**The mean nearest-neighbour distance of CoPdO2 (R-3m) as a function of biaxial strain in the (0001) plane, with a search for a target value**

For CoPdO2 (R-3m), I want the biaxial strain in the (0001) plane that puts the mean nearest-neighbour distance at 1.9022 Å, within 0.0007 Å. The runs use LDA in VASP. My calculations cover -1, 0, +1 and +2 % and nothing else.

At 0 %, the first result is 1.8926 Å. The last result was too low. Since stretching a crystal usually moves its atoms apart, the target lies toward +1 %, and that run gave 1.8971 Å. A linear estimate from the last two runs puts the target near +2.1 %, so I run at +2 %, the closest available setting. It gives 1.9020 Å. This falls within the tolerance, so I ended the search.